## The strain along [010] under uniaxial stress at which Mg2CdAsP (Pmm2) has the wanted density

I looked for the strain along [010] under uniaxial stress at which the density of Mg2CdAsP (Pmm2) hits 4.44 g/cm³ (tolerance 0.01 g/cm³), using PET-OMAD-S in UPET 0.3.1. Runs are only available at -3.6, -2.4, -1.2 and 0 %.

The first run, at -1.2 %, gives 4.39 g/cm³.

So far the result is too low. Because stretching a crystal usually lowers its density, the setting moves to -3.6 %, which gives 4.44 g/cm³. This is within the tolerance, and the search is done.